**Strain along [100] under uniaxial stress as a control on the mean nearest-neighbour distance of MnSn2 (I4/mcm)**

The aim here is to find the strain along [100] under uniaxial stress at which MnSn2 (I4/mcm) attains a mean nearest-neighbour distance of 2.7869 Å, to within 0.0001 Å. The mean nearest-neighbour distance is computed with PBE in VASP 6.6.1. No settings other than -1, -0.5, 0, +0.5 and +1 % were considered in the runs.

The search opens with a run at 0 %, which gives 2.7865 Å. The current value is too low, and the physics offers a clear guide here: stretching a crystal usually moves its atoms apart. Following this, the search turns to +0.5 %, where the value is 2.7870 Å.

With the result now inside the tolerance, the search ends. It required two runs in all. An interpolation between the runs places the exact value of 2.7869 Å near +0.400 %.